### Which strain along [100] under uniaxial stress gives SiO2 (P4_32_12) the wanted band gap

To find the strain along [100] under uniaxial stress at which the band gap of SiO2 (P4_32_12) is 7.404 eV, within 0.004 eV, I ran a series of calculations with HSE06@PBE in GPAW. The geometries come from an earlier relaxation with PBEsol, not from these calculations. I should add that I can only run the calculations at -1.5, -0.75, 0, +0.75 and +1.5 % and at nothing in between.

The first setting was 0 %, with a result of 7.430 eV. Since the result was too high and one point alone gives no direction, I added a run at +1.5 %, which came out at 7.386 eV. On a straight line through the previous two points the target falls at about +0.89 %. Taking the nearest setting, +0.75 %, gave 7.404 eV. Since this lies within the tolerance, the search was complete after three runs.